## Finding the biaxial strain in the (0001) plane that gives Al3InO6 (R32) a chosen strain normal to the plane

Our goal: tune the biaxial strain in the (0001) plane until the strain normal to the plane of Al3InO6 (R32) comes to 1.4 %, to within 0.1 %. Each run is a PET-OMAD-S+D3(BJ) calculation done in UPET. Keep in mind that runs are possible only at -2, -1, +1 and +2 %, and at no other setting.

The first run is at +1 %, and it gives −0.6 %. The result is too low. It helps to recall that a crystal that is stretched in a plane usually gets thinner across it. Following that, we try −1 %, which gives 0.7 %. A straight line through the two most recent points crosses the target at about −2.1 %. Running at the nearest setting, −2 %, gives 1.4 %. That is within the tolerance of the target, so the search ends here.